This study seeks the biaxial strain in the (001) plane that brings the strain normal to the plane of ZnGa2S4 (I-4) to 0.90 %, within 0.20 %, by means of r2SCAN calculations with VASP. The set of settings at which runs were possible comprises -2, -1, +1 and +2 % and no others.

At +2 %, the first result is -1.99 %. The value obtained so far is too low. Since a crystal that is stretched in a plane usually gets thinner across it, the next run used -1 %, which gave 0.95 %. The result agrees with the target of 0.90 % within the tolerance, which concludes the search. Between the runs, a value of exactly 0.90 % is expected near -0.95 %.